Among 15 crystals of space group P-4m2, one with a minimum direct gap of 1.31 eV within 0.10 eV is sought. The calculations use LDA in GPAW, one candidate at a time.

Each candidate's mean nearest-neighbour distance, taken from earlier calculations, appears in the following table.

| candidate | mean nearest-neighbour distance (Å) |
|---|---|
| ZrHfO4 | 2.054 |
| YTaO4 | 2.078 |
| CdZnS2 | 2.349 |
| HfGeO4 | 1.934 |
| CaZnO2 | 2.049 |
| AlGa2InP4 | 2.378 |
| Be2SeS | 2.123 |
| CdHgS2 | 2.498 |
| CsRbMgSe2 | 2.960 |
| HfSnO4 | 2.022 |
| ZrHf3O8 | 2.054 |
| Zn2TeSe | 2.471 |
| LaTaO4 | 2.145 |
| ScTaO4 | 1.994 |
| InAlSb2 | 2.682 |

Guiding the choice is a rule from earlier results for crystals of space group P-4m2: as mean nearest-neighbour distance rises, minimum direct gap mostly falls.

For the first candidate, ZrHfO4, the minimum direct gap comes out at 4.34 eV. Since the result is too high, InAlSb2 is chosen next for its larger mean nearest-neighbour distance of 2.682 Å, and it gives 0.61 eV. Next, CdHgS2 is chosen, since its mean nearest-neighbour distance of 2.498 Å lies nearest to the 2.564 Å given by a straight line through the last two results. It gives 0.16 eV. The result for CdHgS2 moved away from the target, against the rule of thumb, so mean nearest-neighbour distance is not all that counts. The search goes on. Since the result is too low, LaTaO4 is chosen next for its smaller mean nearest-neighbour distance of 2.145 Å, and it gives 2.44 eV. Joining the last two results by a straight line gives a mean nearest-neighbour distance of about 2.320 Å. CdZnS2, with 2.349 Å, is nearest among those left and yields 1.36 eV. With this result the crystal that was looked for has been found.